Calculations (r2SCAN, VASP) are used to find at which biaxial strain in the (100) plane the volume per atom of RbN3 (P4/mmm) equals 19.130 Å³, to within 0.060 Å³. Runs are possible only at the following settings: -1.5, 0, +1.5 and +3 %.

Run 1, at +3 %: 20.347 Å³.

The value so far is too high. Since stretching a crystal usually gives it more volume, the next setting was taken on the side this indicates: +1.5 %, which gave 19.895 Å³.

By a straight line through the two latest results, the target lies at about -1.0 %. The run at -1.5 %, nearest to it, gives 19.099 Å³.

The result lies within the tolerance of the target, so the search was ended after three runs.